# Finding the biaxial strain in the (001) plane that gives AlB2N3 (I-4m2) a desired density

We want to find the biaxial strain in the (001) plane at which AlB2N3 (I-4m2) has a density of 3.393 g/cm³, to within 0.008 g/cm³, using revPBE calculations in VASP. Calculations are available only at the following settings: -1.6, -0.8, 0, +0.8 and +1.6 %.

A first calculation at 0 % yields 3.352 g/cm³. With the result too low, we can rely on a simple physical fact: stretching a crystal usually lowers its density. The setting that this suggests next is -0.8 %, and it gives 3.392 g/cm³. With that, the target is met within the tolerance, and the search ends.